For TiO2 (I4_1/amd), we searched for the biaxial strain in the (001) plane yielding a band gap of 2.38 eV within 0.02 eV, with each run calculated at the PBEsol level in VASP 6.6.1. Runs can be carried out only at -3, -2, -1 and 0 %, with no intermediate settings.

The first run, at -1 %, gives 2.19 eV. The result lies below the target. Because the direction of change is not yet known, a second run at -2 % was performed, which gives 2.31 eV. According to a linear estimate from the last two runs, the target is reached at about -2.6 %. At -3 %, the closest available setting, we find 2.43 eV. Between the neighbouring settings -3 % and -2 %, the result passes through the target of 2.38 eV, yet neither of them lies within the tolerance. The setting -3 % comes closest, giving 2.43 eV, and a straight line between the two results reaches the target at about -2.6 %.

A full record of these runs, arranged in the order in which they were performed, is given in the table that follows.

| strain (%) | band gap (eV) |
|---|---|
| -1 | 2.19 |
| -2 | 2.31 |
| -3 | 2.43 |